A target density among crystals of space group Imm2 that contain carbon

Among 15 crystals of space group Imm2 that contain carbon, we search for one with a density of 5.15 g/cm³ within 0.10 g/cm³, calculating each candidate separately with GFN1-xTB in tblite. The following table gives the known mean atomic mass of each candidate.

| candidate | mean atomic mass (u) |
|---|---|
| Si4GeSnC4 | 35 |
| SiGe4Sn4C | 81 |
| Ti2VCN2 | 31 |
| SiC3 | 16 |
| TiSi4C5 | 22 |
| Si4SnC5 | 29 |
| Si4GeC5 | 25 |
| GeC | 42 |
| GeC3 | 27 |
| Ti4MoCN4 | 36 |
| Ge5C | 63 |
| Si2Ge4Sn3C | 71 |
| Si4Ge3C3 | 37 |
| GeSnC14 | 22 |
| Si8GeC | 31 |

The next candidate was chosen using a trend from earlier results for crystals of space group Imm2 that contain carbon: a higher mean atomic mass mostly goes with a higher density.

For the first candidate, Si4GeSnC4, the result is 4.41 g/cm³. The value lies below the target. The next candidate, GeC, has a higher mean atomic mass of 42 u and gives 4.83 g/cm³. The result is below the target, so we choose a crystal with a higher mean atomic mass, namely Si2Ge4Sn3C (71 u). It gives 5.32 g/cm³. A straight line through the last two results puts the target at a mean atomic mass of about 61 u. Of the remaining candidates, Ge5C comes nearest (63 u), and it gives 5.18 g/cm³. This crystal is therefore the one the search was looking for.